The lattice thermal conductivity at 300 K of B2SbAs (P-4m2) as a function of pressure: work so far

Using PBEsol in VASP 6.6.1, we search for the pressure that brings the lattice thermal conductivity at 300 K of B2SbAs (P-4m2) to 300.0 W/(m K), accepting any result within 2.0 W/(m K). We can run the calculation at 0, 4, 8 and 12 GPa, but not at settings between these values.

The search begins at 0 GPa, with a result of 278.6 W/(m K). The first run already used the setting at the end of the range, and its value came out too low. Only settings on one side remain, so the next run used 4 GPa, which gave 300.5 W/(m K). That meets the target of 300.0 W/(m K) within the tolerance, which ends the search after two runs. Between the runs, an interpolation suggests that 300.0 W/(m K) would be hit at about 3.91 GPa.